## Setting the work function of WSe2 (single layer) by varying the biaxial strain in its plane

The aim here is to find the biaxial strain in its plane at which the work function of WSe2 (single layer) comes to 4.895 eV, within 0.010 eV. Each step is a PBE calculation run in GPAW. Calculations are available only at -1.2, 0, +1.2 and +2.4 %, so the answer has to be one of these settings.

The search opens with a run at 0 %, which gives 4.979 eV. The value is above the target. With only one point we cannot tell the direction, so we try −1.2 % as well, which gives 4.902 eV. The result is therefore acceptable and no further runs are needed.